**Search over biaxial strain in the (001) plane for a prescribed minimum direct gap of BaSrTi2O6 (Amm2)**

This search determines the biaxial strain in the (001) plane that brings the minimum direct gap of BaSrTi2O6 (Amm2) to 2.59 eV, within 0.05 eV. Calculations use PBE and are performed in CP2K. Runs are available only at the following settings: -3, -1.5, 0, +1.5 and +3 %.

At 0 %, the calculated value is 2.20 eV. The value is too low, and the direction of change is not yet known. A second run at +3 % gives 1.82 eV. Assuming a linear dependence between the last two runs gives -3.1 %. The closest setting available, -3 %, yields 2.72 eV. A straight line through the last two runs reaches the target at about -2.1 %. The nearest available setting is -1.5 %, which gives 2.59 eV. The search is terminated: the tolerance is satisfied after four runs.